**Exercise: the thickness of a film with (100) faces that gives CuSbS2 (Pnma) a chosen mean nearest-neighbour distance**

Problem: for CuSbS2 (Pnma), which thickness of a film with (100) faces brings the mean nearest-neighbour distance to 2.3406 Å within 0.0004 Å? Each trial is a PET-MAD-S 1.6 calculation in UPET 0.3.1. We may compute the crystal at 6, 9, 12 and 15 Å and at no other setting.

We begin at 15 Å and obtain 2.3392 Å.

Too low already at the end setting: this leaves only the settings on one side. Trying 12 Å next gives 2.3403 Å.

This lies within the tolerance, so the search ends after two runs.